Dependence of the transverse strain of ZnS (zinc blende) on strain along [001] under uniaxial stress

For ZnS (zinc blende), the aim is a transverse strain of −0.38 % within 0.08 %, reached by varying the strain along [001] under uniaxial stress. The runs use PBEsol in the unnamed plane-wave code. Runs can be carried out at -2, -1, +1 and +2 %, and at no other setting.

At −1 %, the initial run gives 0.38 %. The value obtained so far is too high. Since a crystal that is stretched in one direction usually shrinks across it, the next run uses +2 %, which gives −0.74 %. A linear estimate from the last two results places the target near +1.0 %. The closest setting available, +1 %, yields −0.37 %. The target of −0.38 % is thereby met within the tolerance, and the search ends after three runs.